At which pressure does the lattice parameter c of Al6Cu2Rh (C2/m) come to 6.62 Å within 0.01 Å? This was determined from a series of PET-OMat-S calculations performed with UPET 0.3.1. Runs are available at 0, 5, 10 and 15 GPa and at no other settings.

The first run, at 5 GPa, gives 6.51 Å. Because pressure usually shortens the lattice parameters, a result that is too low points towards 0 GPa. The calculation at that setting gives 6.61 Å. With the target of 6.62 Å now matched within the tolerance, the search ends after two runs.